### On the share of In replaced by Ga required for a prescribed density of AlIn4As3P2 (Cm)

The question addressed here is at which share of In replaced by Ga the density of AlIn4As3P2 (Cm) reaches 4.62 g/cm³, within 0.03 g/cm³. It is answered by PBEsol calculations in VASP. Calculations can be carried out only at 0, 25, 50, 75 and 100 %.

The initial run is made at 0 % and yields 4.96 g/cm³. The search began at an extreme of the available settings. The value obtained there was too high, which leaves only settings on one side. Of these, 25 % is taken next and gives 4.88 g/cm³. Since the last step moved towards the target without reaching it, the setting is advanced further, to 75 %, where the value is 4.67 g/cm³. The last step went in the right direction but not far enough. The next run, at 100 %, further along, gives 4.54 g/cm³. Between 75 % and 100 %, two neighbouring settings, the result passes through the target value of 4.62 g/cm³, yet neither setting gives a result within the tolerance. 75 % is the closer of the two, with 4.67 g/cm³. By linear interpolation, the target would be reached at about 85 %.